We are looking among 9 crystals that contain strontium for one with a transverse speed of sound of 2.379 km/s, give or take 0.030 km/s. Candidates are calculated one by one with PET-OMat-S in UPET.

The mean nearest-neighbour distance for each candidate is already known from earlier calculations:

```
candidate          structure  mean nearest-neighbour distance (Å)
SrPH                     R3m                               1.8715
SrTiNi2Bi2               R3m                               2.6195
BaSrMg4Sb4              P2/m                               3.0113
SrFeRu2O6              Fm-3m                               2.1245
SrNiGe3                 I4mm                               2.5582
SrAsH                    R3m                               1.9688
Sr2PdPt3                R-3m                               2.9445
SrHfSb2                 R-3m                               3.0397
SrMoO3      cubic perovskite                               2.2015
```

The choice is guided by earlier results for crystals that contain strontium, where a larger mean nearest-neighbour distance usually came with a lower transverse speed of sound.

1. For the first candidate, SrMoO3, the transverse speed of sound is 3.010 km/s.
2. Above target, so on to BaSrMg4Sb4, where the mean nearest-neighbour distance is larger (3.0113 Å). It gives 2.383 km/s.

This is the crystal we were looking for, so the search stops after two runs.